Searching crystals of three elements for a target volume per atom

The question is which of 14 crystals of three elements has a volume per atom of 11.211 Å³, within 0.900 Å³. The volume per atom is calculated with PET-OMAD-S in UPET 0.3.1, one candidate at a time. Below is the mean atomic mass of each candidate, known before the search.

| candidate | structure | mean atomic mass (u) |
|---|---|---|
| NaAlO2 | Fd-3m | 20.5 |
| Al2SbAs | P3m1 | 62.7 |
| RbZn4As3 | P4/mmm | 71.5 |
| SiSn2C | P3m1 | 69.4 |
| Zr3NbO8 | P-4m2 | 41.2 |
| NbGaC2 | P3m1 | 46.7 |
| SiGe5N8 | I-4 | 35.9 |
| Si2GeN4 | Cc | 26.4 |
| CdAg2Au | Heusler | 131.3 |
| WMoB4 | R-3m | 53.8 |
| NaPbI3 | cubic perovskite | 122.2 |
| HfTaSi2 | Cmmm | 103.9 |
| Mg3CdTe4 | Cm | 87.0 |
| CdPb3Te4 | R-3m | 155.6 |

For crystals of three elements, earlier data link mean atomic mass and volume per atom. A higher mean atomic mass mostly comes with a larger volume per atom. The search follows this link.

The search starts with HfTaSi2. The result is 16.301 Å³. The value is too high. The next crystal, RbZn4As3, has a lower mean atomic mass of 71.5 u. The result is 21.734 Å³. This goes against the rule of thumb. RbZn4As3 moved the result away from the target. Factors other than the mean atomic mass play a part. Since the result is above the target, a crystal with a lower mean atomic mass is chosen next. This is SiGe5N8, whose mean atomic mass is 35.9 u, and it gives 10.995 Å³. The result is within the tolerance of the target. This crystal is the answer, found after three runs.